### Density of Mg2Ge (antifluorite) as a function of pressure

The pressure is sought at which the density of Mg2Ge (antifluorite) comes to 3.66 g/cm³, within 0.06 g/cm³. The density is calculated with LDA in the unnamed plane-wave code. Restriction: the setting is limited to -2, -1, 0, 0.9, 4.5, 9, 15, 22.5 and 30 GPa.

At 0.9 GPa, the first run gives 3.29 g/cm³. The value so far is too low. Since pressure raises the density, the next setting is 15 GPa, on the side this indicates. It gives 3.89 g/cm³. By a straight line through the last two points, the target lies at about 9.60 GPa. Next run at 9 GPa, the nearest possible setting, gives 3.67 g/cm³. The result lies within the tolerance around the target 3.66 g/cm³. The search stops after three runs.